Calculations with CHGNet 0.3.0+D3(BJ) in the chgnet package locate the strain along [001] under uniaxial stress at which the volume per atom of ZrTiPb2O6 (P4mm) comes to 13.686 Å³, accepting a deviation of 0.009 Å³. We compute this quantity only at -3, -2, -1 and 0 %.

Starting at −2 %, we obtain a value of 13.740 Å³. So far the value is too high. The known trend that stretching a crystal usually gives it more volume points toward −3 %, and the run there produces 13.684 Å³. This result lies within the tolerance, and the search ends. Interpolating between the runs places a value of exactly 13.686 Å³ at about −2.96 %.